The aim is to find, among 11 crystals of space group P3m1 that contain sulfur, one whose elastic constant C44 comes to 30.06 GPa, within 0.70 GPa. I ran SevenNet-0 in SevenNet 0.13.0 for one candidate at a time. For reference, this table shows the mean nearest-neighbour distance of each candidate from earlier calculations.

| candidate | mean nearest-neighbour distance (Å) |
|---|---|
| MgZn5Se3S3 | 2.418 |
| Mg5HgSe2S4 | 2.499 |
| GaCuS2 | 2.265 |
| CdSiCS | 2.090 |
| Zn2Hg2SeS3 | 2.450 |
| Zn2Be2SeS3 | 2.227 |
| Mn5HgSe2S4 | 2.467 |
| Mg3HgSeS3 | 2.513 |
| Be7HgTe2S6 | 2.154 |
| MgZn5Cd2S8 | 2.389 |
| Cd6TeSeS4 | 2.606 |

In my earlier results for crystals of space group P3m1 that contain sulfur, those with a larger mean nearest-neighbour distance mostly have a lower elastic constant C44. I used this to guide the choice, but only within crystals of space group P3m1 that contain sulfur.

I calculated MgZn5Cd2S8 first. The result was 19.82 GPa. To bring the value up, I turned to a crystal with a smaller mean nearest-neighbour distance. That was Zn2Be2SeS3, at 2.227 Å, which gave 29.96 GPa. This crystal is the one I was looking for, so the search ends here.